**Search for a specified volume per atom among crystals that contain sulfur**

Among 14 crystals that contain sulfur, a crystal with a volume per atom of 19.2 Å³ within 0.4 Å³ is sought. The volume per atom is obtained for one candidate after another from PBEsol calculations in VASP. Each candidate is listed below together with its known mean atomic mass.

<table>
<tr><th>candidate</th><th>structure</th><th>mean atomic mass (u)</th></tr>
<tr><td>Mg2Hg2Se3S</td><td>Fmm2</td><td>89.8</td></tr>
<tr><td>SiGeSn2S8</td><td>Cmm2</td><td>49.6</td></tr>
<tr><td>Ga2Cu2SeS3</td><td>C2</td><td>55.2</td></tr>
<tr><td>In2CdSeS3</td><td>P1</td><td>73.9</td></tr>
<tr><td>Sb2TeS2</td><td>I4/mmm</td><td>87.0</td></tr>
<tr><td>Li2BiSbS6</td><td>R-3</td><td>53.7</td></tr>
<tr><td>Mg4Pb4SeS7</td><td>Cm</td><td>76.8</td></tr>
<tr><td>Cu3PS4</td><td>Pm</td><td>43.7</td></tr>
<tr><td>MgGeCS</td><td>Pmm2</td><td>35.3</td></tr>
<tr><td>YAlS3</td><td>R-3c</td><td>42.4</td></tr>
<tr><td>ZnS</td><td>NiAs type</td><td>48.7</td></tr>
<tr><td>MgZn2CdSe2S2</td><td>P2</td><td>61.2</td></tr>
<tr><td>HfSnSe2S2</td><td>C2</td><td>86.5</td></tr>
<tr><td>ZrVS8</td><td>P422</td><td>39.9</td></tr>
</table>

The selection relies on a trend seen in earlier results for crystals that contain sulfur: those with a higher mean atomic mass mostly have a larger volume per atom. The search begins with SiGeSn2S8. Its volume per atom is calculated as 20.8 Å³. Since the result exceeds the target, the next candidate should have a lower mean atomic mass. This is YAlS3 (42.4 u), which gives 19.0 Å³. The crystal sought has thus been found after two runs.